Adjustment of the share of Al replaced by Sc for a chosen volume per atom of AlN (zinc blende)

I searched for the share of Al replaced by Sc at which the calculated volume per atom of AlN (zinc blende) equals 14.797 Å³ within 0.200 Å³. All runs used MACE-MPA-0 in MACE 0.3.16. Only a fixed set of settings could be run, namely 0, 25, 50, 75 and 100 %.

My first calculation was made at 50 % and gave 12.513 Å³. As the result was below the target and its direction of change was not yet known, I tried 0 % next and obtained 10.710 Å³. That step took the value away from the target. The next run was at 75 %, on the opposite side, and gave 13.651 Å³. The direction was correct, the distance not. At 100 %, further along, the result was 14.727 Å³. This is within the tolerance, so the search ended there after four runs.